### Searching crystals of space group Pmc2_1 that contain nitrogen for a wanted band gap

The task here is to pick out, from 11 crystals of space group Pmc2_1 that contain nitrogen, one with a band gap of 1.926 eV to within 0.100 eV. The band gap is calculated one crystal after another, using PBEsol in the unnamed plane-wave code.

The table lists the volume per atom of each candidate, known from previous calculations.

<table>
<tr><th>candidate</th><th>volume per atom (Å³)</th></tr>
<tr><td>GaAlN2</td><td>10.917</td></tr>
<tr><td>InAlN2</td><td>12.746</td></tr>
<tr><td>GaInSbN</td><td>20.994</td></tr>
<tr><td>In2PN</td><td>19.933</td></tr>
<tr><td>HfTiPb2N4</td><td>16.658</td></tr>
<tr><td>AlBN2</td><td>8.040</td></tr>
<tr><td>ZnAlNO</td><td>11.028</td></tr>
<tr><td>GaInN2</td><td>13.292</td></tr>
<tr><td>AlCdNO</td><td>12.705</td></tr>
<tr><td>GaInAsN</td><td>18.547</td></tr>
<tr><td>WMoN2</td><td>9.895</td></tr>
</table>

Guide for the choice: in earlier results for crystals of space group Pmc2_1 that contain nitrogen, those with a larger volume per atom mostly have a smaller band gap. Candidate 1 is In2PN, with a band gap of 0.000 eV. That's too low, so next is a crystal with a smaller volume per atom: GaInN2, at 13.292 Å³. It gives 0.484 eV. The result is below the target, so the next candidate should have a smaller volume per atom. AlBN2 has 8.040 Å³ and comes out at 3.936 eV. A straight line through the last two results puts the target at a volume per atom of about 11.098 Å³. Among the remaining candidates, ZnAlNO comes nearest, at 11.028 Å³. It gives 1.921 eV. This crystal fits the target of 1.926 eV. The search ends here.